# Screening of crystals of space group Cm by effective electron mass

A crystal with an effective electron mass of 0.663 mₑ (tolerance 0.020 mₑ) is sought among 10 crystals of space group Cm. Each candidate is calculated in turn, using PBE in VASP. From earlier calculations, the band gap is available for every candidate. These values are tabulated below.

| candidate | band gap (eV) |
|---|---|
| Li4SiGeSe6 | 1.600 |
| BaSr3I4O2 | 3.296 |
| MnZnCd2S4 | 0.757 |
| Cd7HgSe2S6 | 0.617 |
| GdGa2InO6 | 1.594 |
| ScInS3 | 1.113 |
| NaSiGeN3 | 2.889 |
| Mg6Se5S | 2.604 |
| In2SiGeO7 | 2.240 |
| SrZr2PbO6 | 3.493 |

The selection was guided by earlier results for crystals of space group Cm, according to which those with a larger band gap mostly have a larger effective electron mass. MnZnCd2S4 is calculated first: 0.123 mₑ. Since the result is too low, SrZr2PbO6 follows, its band gap being larger at 3.493 eV. It gives 0.654 mₑ. With this result the search ends, since this crystal is the one being looked for.